Step by step: reaching a chosen mean nearest-neighbour distance in Zn2GaSi (Heusler) by changing the pressure

We want to find the pressure at which Zn2GaSi (Heusler) has a mean nearest-neighbour distance of 2.681 Å, allowing 0.006 Å either way. Each run is a calculation with MACE-MPA-0 in MACE 0.3.16. Runs are available at 0, 4, 8 and 12 GPa and at no other settings.

To begin, we try 0 GPa. The result is 2.796 Å. Our current value is too high. Because pressure usually brings the atoms closer together, the next run uses 8 GPa, and the result is 2.699 Å.

We moved in the right direction, just not far enough. At 12 GPa we get 2.667 Å. No setting reaches the target within the tolerance. The target of 2.681 Å lies between the results for the neighbouring settings 8 GPa and 12 GPa, but neither result is close enough. The closest is 12 GPa, with 2.667 Å. A straight line between the two results reaches the target at about 10.2 GPa.

The table below lists every run described above, in the order in which it was made.

| pressure (GPa) | mean nearest-neighbour distance (Å) |
|---|---|
| 0 | 2.796 |
| 8 | 2.699 |
| 12 | 2.667 |